We look for the share of Si replaced by Ge at which the lattice parameter b of HfCo2Si2 (I4/mmm) reaches 5.2597 Å, within 0.0040 Å, using N12 in VASP 6.6.1. The available settings are 0, 25, 50, 75 and 100 %, and runs are limited to these.

We start at 25 % and obtain 5.2404 Å. That is too low, and one run does not show which way to go, so a second run follows at 0 %. It gives 5.2219 Å. Linearly, the last two runs point to about 51 %. Running at 50 %, the nearest available, yields 5.2615 Å. That is close enough to the target of 5.2597 Å, and the search stops here.

Below is every run from this study, in chronological order.

```
share replaced (%)   b (Å)
25                  5.2404
0                   5.2219
50                  5.2615
```